ThFe2 (cubic Laves): determination of the pressure required for a specified change in volume per atom

The aim is to establish, by MACE-MPA-0 calculations in MACE, the pressure at which the change in volume per atom of ThFe2 (cubic Laves) equals −5.795 % to within 0.300 %. For this study, calculations are possible at 3, 6, 9 and 12 GPa and at no other setting.

The first run, at 3 GPa, gives −2.272 %.

Because the first setting was at the edge of the range and its value was too high, the remaining settings all lie in one direction. 9 GPa follows and returns −5.984 %.

That lies within tolerance, and no further runs are needed.